## Searching crystals of space group I4/mmm that contain copper for a target phonon-limited resistivity at 300 K

Which of 12 crystals of space group I4/mmm that contain copper had a phonon-limited resistivity at 300 K of 30.1 μΩ cm, within 0.8 μΩ cm? To find out, we calculated the phonon-limited resistivity at 300 K of one candidate at a time, using PBEsol in the unnamed code.

Before starting, we collected the Drude plasma energy of every candidate from earlier calculations, as shown in the following table.

| candidate | Drude plasma energy (eV) |
|---|---|
| Ta3Cu2 | 4.8 |
| NiCu2Pt | 5.9 |
| Cu3Pd | 7.0 |
| Cu2Ag | 8.5 |
| InCuPd2 | 6.9 |
| Cu3Ge | 7.0 |
| NiCu3 | 6.2 |
| LuCu2Si2 | 4.9 |
| V3Cu2 | 4.1 |
| CuPt2 | 6.6 |
| Nb3Cu2 | 5.1 |
| NiCu2Ag | 5.9 |

Among crystals of space group I4/mmm that contain copper, a higher Drude plasma energy had mostly gone together with a lower phonon-limited resistivity at 300 K in earlier results. This pattern helped us decide which candidate to try.

The first candidate was CuPt2, and its phonon-limited resistivity at 300 K came out as 10.3 μΩ cm. Since the value was too low, the next candidate needed a lower Drude plasma energy. We took Ta3Cu2 (4.8 eV), which gave 21.1 μΩ cm. The result was below the target. We therefore picked V3Cu2, with a lower Drude plasma energy of 4.1 eV, and got 30.3 μΩ cm. The value lay within the tolerance, so this crystal was the one, and the search was complete after three runs.